Pressure required for a given volume per atom in SrO (rock salt)

The pressure at which SrO (rock salt) attains a volume per atom of 15.97 Å³, within 0.10 Å³, is sought through calculations with PBE in the unnamed plane-wave code. Results are available solely for -2, -1, 0, 0.3, 0.7, 1.5, 3, 5, 7.5 and 10 GPa.

Initially, at 0 GPa, the value is 17.52 Å³. The value so far is too high. Since pressure lowers the volume per atom, the next run uses 3 GPa, which gives 16.96 Å³.

A linear estimate places the target at about 8.30 GPa. The run at the nearest setting, 7.5 GPa, yields 16.26 Å³. A straight line through the last two runs reaches the target at about 9.36 GPa, and the nearest available setting, 10 GPa, gives 15.93 Å³. This meets the target within the tolerance and concludes the search.